# Searching crystals of four elements for a chosen effective electron mass

The task is to find which of 12 crystals of four elements comes to an effective electron mass of 0.16 mₑ, allowing 0.02 mₑ. The candidates are calculated with PBEsol in VASP, one at a time. Before these calculations, the crystal structures were relaxed with PBE, which is another method. The following table shows the minimum direct gap of the candidates, which is known from earlier calculations.

\begin{tabular}{lr}
\hline
candidate & minimum direct gap (eV) \\
\hline
Hf2VAlO8 (I-4) & 1.8 \\
TaAg2AsO6 (R-3) & 1.4 \\
AlGaIn2S6 (R3) & 0.7 \\
LaSc2BiO6 (P3m1) & 1.9 \\
Ba2ZrTiO6 (P4/mmm) & 2.2 \\
LaLuAl2O6 (I-42m) & 3.8 \\
AlGa4InN6 (Cm) & 1.5 \\
Ca2ZrPbO6 (P4/mmm) & 2.1 \\
Mg2SiGeO6 (R3) & 4.5 \\
HfSi2SnO8 (I-4m2) & 2.5 \\
Cs2Ge2Br3Cl3 (P-4m2) & 0.8 \\
Y2ScInN4 (R3m) & 1.5 \\
\hline
\end{tabular}

For crystals of four elements, previous calculations suggest that a larger minimum direct gap usually goes together with a larger effective electron mass. The search made use of this trend.

The first calculation is for Ca2ZrPbO6 and gives 0.31 mₑ. The value is too high. The next choice is therefore LaSc2BiO6, which has a smaller minimum direct gap of 1.9 eV, and its result is 0.60 mₑ. Against the rule of thumb, LaSc2BiO6 gives a value further from the target. So the minimum direct gap is only a rough guide, and more candidates are tried. Since the result is above the target, a crystal with a smaller minimum direct gap is chosen next. This is TaAg2AsO6, whose minimum direct gap is 1.4 eV, and it gives 0.50 mₑ. The result lies above the target, so Cs2Ge2Br3Cl3 is tried next, as its minimum direct gap is smaller (0.8 eV). It gives 0.16 mₑ. The result is within the tolerance, which means this crystal is the answer, found after four runs.